### Finding the biaxial strain in the (10-10) plane that gives ZnS (P6_3mc) the wanted maximum zone-centre phonon frequency without LO shift

Here the target is a maximum zone-centre phonon frequency without LO shift of 341.72 cm⁻¹ for ZnS (P6_3mc), within 1.00 cm⁻¹, and the quantity we vary is the biaxial strain in the (10-10) plane. Calculations are done with MACE-MPA-0 in MACE 0.3.16. Keep in mind that calculations are available only at -3.6, -2.4, -1.2 and 0 %, so the answer has to be one of these settings.

We start at -2.4 % and obtain 333.28 cm⁻¹.

This is too low, and one run does not tell us which way to go. A second run at -3.6 % gives 341.43 cm⁻¹.

This is within the tolerance, so the search stops here.